The candidates are 11 crystals of space group Cmcm, and the target is a product of resistivity and mean free path of 10.8 ×10⁻¹⁶ Ω m², within 1.0 ×10⁻¹⁶ Ω m². Calculations with PBE in VASP treat them one at a time. The table below lists the volume per atom of every candidate, taken from earlier calculations.

| candidate | volume per atom (Å³) |
|---|---|
| FeB | 8.0 |
| CaGa | 26.2 |
| HfSi2 | 16.4 |
| Ru2Re | 14.1 |
| BaGe | 33.9 |
| CaSi | 23.8 |
| SrSi | 27.8 |
| Li | 20.1 |
| Mg | 22.9 |
| CaSn | 30.8 |
| ZrSi2 | 16.8 |

Earlier results show a trend among crystals of space group Cmcm: the volume per atom and the product of resistivity and mean free path mostly rise together, so a larger volume per atom points to a larger product of resistivity and mean free path. The candidates are chosen accordingly.

SrSi comes first and gives 35.9 ×10⁻¹⁶ Ω m². The value is too high, which points to a smaller volume per atom. The next candidate, Ru2Re at 14.1 Å³, gives 6.8 ×10⁻¹⁶ Ω m². From a linear estimate, the target should correspond to a volume per atom of about 16.0 Å³. Next is HfSi2, whose volume per atom of 16.4 Å³ is nearest to that, giving 21.6 ×10⁻¹⁶ Ω m². The results so far, read with the rule that directed the search, narrow the volume per atom of the wanted crystal to the range from 14.1 Å³ to 16.4 Å³. No candidate not yet computed falls within it, so the search ends here after three runs. The best approach to the target of 10.8 ×10⁻¹⁶ Ω m² was 6.8 ×10⁻¹⁶ Ω m², obtained for Ru2Re.